Goal: find which of 11 crystals of space group Pmmm has a longitudinal speed of sound of 5.8 km/s, within 0.1 km/s. The longitudinal speed of sound is calculated for one candidate at a time with SevenNet-l3i5 in SevenNet. Each candidate and its mean nearest-neighbour distance, computed earlier:

```
candidate,mean nearest-neighbour distance (Å)
HfTi2WO8,2.01
AlCuAgPt,2.64
Hf2SiSnO8,1.98
SiGeSn2O8,1.90
CoNiRu2,2.57
InCuAgPt,2.81
FeCoPd2,2.61
MnFeCo2Ni2Pd2,2.56
GaCuAgPt,2.66
HfSiGe2O8,1.89
Ti2CoCu2Pt2Ru,2.61
```

The choice follows earlier results for crystals of space group Pmmm: those with a larger mean nearest-neighbour distance mostly have a lower longitudinal speed of sound.

The first candidate is FeCoPd2. Its longitudinal speed of sound comes out as 5.5 km/s. That is below the target, so the next candidate should have a smaller mean nearest-neighbour distance: CoNiRu2, whose mean nearest-neighbour distance is 2.57 Å. It gives 5.8 km/s. Close enough to 5.8 km/s, so this crystal is the one looked for.